### Search over pressure for the volume per atom of NbSiC2 (P6_3mc)

The aim was a volume per atom of 12.0 Å³ for NbSiC2 (P6_3mc), with a tolerance of 0.1 Å³, reached by varying the pressure. All runs were done in UPET at the PET-OMAD-S level. Runs were available for 0, 5, 10 and 20 GPa, and only for these.

The search began at 20 GPa, which gave 11.2 Å³.

10 GPa was run next and gave 11.7 Å³. It lay on the side indicated by physics, since pressure lowers the volume per atom and the value so far had been too low.

A linear estimate from the last two runs put the target at about 4.0 GPa. The run was made at 5 GPa, the closest setting available, and gave 11.9 Å³.

This lay close enough to 12.0 Å³, and the search was ended after three runs.